Screening crystals that contain tin for a wanted Debye temperature

The question is which of 11 crystals that contain tin has a Debye temperature of 525 K, within 20 K. The Debye temperature is calculated for one candidate at a time with SevenNet-0+D3(BJ) in SevenNet 0.13.0.

Earlier calculations give the volume per atom for every candidate, listed below.

| candidate | volume per atom (Å³) |
|---|---|
| Si6GeSnO16 (C2/m) | 8.6 |
| SnSiO4 (F-43m) | 22.7 |
| KScSn2O6 (Amm2) | 13.5 |
| Si5SnN8 (F-43m) | 9.2 |
| Hf4SiGeSn2O16 (Pmmm) | 11.5 |
| MgCdGeSnO6 (R3) | 11.5 |
| BaSrTiSnO6 (F-43m) | 13.2 |
| HfSiSn2O8 (C2/m) | 11.2 |
| MgZnSn2O6 (R3) | 11.6 |
| TiNiSn (half-Heusler) | 16.9 |
| SiSn3O8 (P2) | 11.0 |

In crystals that contain tin, the volume per atom and Debye temperature have tended to move in opposite directions in earlier results: a larger volume per atom mostly means a lower Debye temperature. That guides the search.

1. The first candidate is SiSn3O8, with a Debye temperature of 548 K.
2. That is too high, so the next candidate should have a larger volume per atom: Hf4SiGeSn2O16, with 11.5 Å³. It gives 512 K.

That is within tolerance, so this crystal is the answer to the search.